Matching a required substitution energy within a set of point defects in crystals that contain zirconium

Calculations with LDA in VASP are used to find which of 11 point defects in crystals that contain zirconium has a substitution energy of 9.2 eV, within 0.1 eV. They are made for one candidate at a time. The following table gives, for each candidate, the distance to the site's neighbours obtained in earlier calculations.

| candidate | crystal structure | defect | mean distance to neighbours (Å) |
|---|---|---|---|
| Zr2NbC2N | P-3m1 | W-doped, cell of 24 atoms | 2.22 |
| BaZrO3 | cubic perovskite | Ni-doped, cell of 35 atoms | 1.92 |
| ZrTiW2Si4 | Pmm2 | Bi-doped, cell of 32 atoms | 2.94 |
| ZrS | P4/nmm | Se-doped, cell of 32 atoms | 2.71 |
| Sc2ZrAs2Se2 | Pmmm | S-doped, cell of 28 atoms | 2.58 |
| ZrSnS4 | Imma | Se-doped, cell of 24 atoms | 2.71 |
| ZrHfS4 | P-3m1 | Al-doped, cell of 24 atoms | 2.43 |
| ZrTiPb2O6 | P4mm | V-doped, cell of 40 atoms | 1.95 |
| CaZrO3 | P3m1 | Lu-doped, +2% biaxial strain in the (0001) plane, cell of 30 atoms | 2.14 |
| ZrHf2TiSi8 | Pm | As-doped, cell of 24 atoms | 2.68 |
| Zr4CdSnC2 | P-6m2 | Pb-doped, cell of 32 atoms | 3.20 |

Within point defects in crystals that contain zirconium, earlier results show a larger distance to the site's neighbours mostly paired with a lower substitution energy, and this is what guides the choice here.

The search starts with V-doped ZrTiPb2O6. Its substitution energy is 2.3 eV. To bring the value up, we move to a smaller distance to the site's neighbours and take Ni-doped BaZrO3, at 1.92 Å. The calculation gives 9.2 eV. This crystal is therefore the one we were looking for.